I ask at which biaxial strain in the (001) plane the effective hole mass of Zr3HfO8 (P1) reaches 1.73 mₑ, within 0.01 mₑ, and answer it with PBEsol calculations in CP2K. The structures used here had been relaxed beforehand with r2SCAN, not with the method of the calculations themselves. For this question I am restricted to runs at -0.75, 0, +0.75 and +1.5 %.

A first calculation at 0 % yields 1.80 mₑ.

Too high. To find the direction I need a second point, and at −0.75 % I obtain 1.86 mₑ.

A straight line through the last two runs reaches the target at about +0.88 %. The nearest setting available is +0.75 %, which gives 1.76 mₑ.

From the last two runs, a straight line points to about +1.20 %. At +1.5 %, the nearest available setting, the result is 1.73 mₑ.

With this value inside the tolerance, the search is complete after four runs.